GeO2 (rutile): matching a target c-axis lattice thermal conductivity at 300 K by adjusting the biaxial strain in the (100) plane

The question here is at which biaxial strain in the (100) plane the c-axis lattice thermal conductivity at 300 K of GeO2 (rutile) reaches 52.49 W/(m K), within 0.70 W/(m K). We answer it with PET-OMAD-S calculations in UPET. Runs can be done at -0.75, 0, +0.75 and +1.5 %, but not at any setting in between or beyond.

At +0.75 %, the first result is 46.14 W/(m K). The value is below the target, but one run alone cannot tell us which way to move. A second run at −0.75 % gives 56.18 W/(m K). From a straight line through the two latest results, the target should be reached at about −0.20 %. Running at 0 %, the nearest option, gives 52.84 W/(m K). That falls close enough to 52.49 W/(m K), and the search is done.